**Strain along [11-20] under uniaxial stress required for a target mean nearest-neighbour distance in Sc2O3 (P-3m1)**

The aim was a mean nearest-neighbour distance of 2.081 Å for Sc2O3 (P-3m1), with a tolerance of 0.001 Å, reached by varying the strain along [11-20] under uniaxial stress. All runs were done in UPET at the PET-MAD-S 1.6 level. Runs were available for 0, +1.2, +2.4 and +3.6 %, and only for these.

The search began at 0 %, which gave 2.099 Å.
Next came +2.4 %, which gave 2.081 Å. It was chosen because the first run, made at an extreme setting, had given a value that was too high, leaving settings on one side only.
Since this met the target within the tolerance, the search was complete after two runs.